We looked for the pressure at which the lattice parameter a of SnPb2Se3 (I4/mmm) comes to 4.320 Å, allowing a tolerance of 0.005 Å. Each run used PET-OMat-S in UPET. Bear in mind that we can only look at 0, 1, 2 and 4 GPa, since those are the settings for which runs can be done here.

A first calculation at 0 GPa yields 4.360 Å.

The value so far is too high. Since pressure usually shortens the lattice parameters, the next setting to try is 2 GPa, which gives 4.303 Å.

A straight-line estimate through the last two runs lands at about 1.4 GPa. Since 1 GPa is the nearest available setting, that was run next, giving 4.330 Å.

No setting reaches the target within the tolerance. The target of 4.320 Å lies between the results for 1 GPa and 2 GPa, which are neighbours, but neither is close enough. The nearer one is 1 GPa, with 4.330 Å. A straight line between the two results would hit the target at about 1.4 GPa.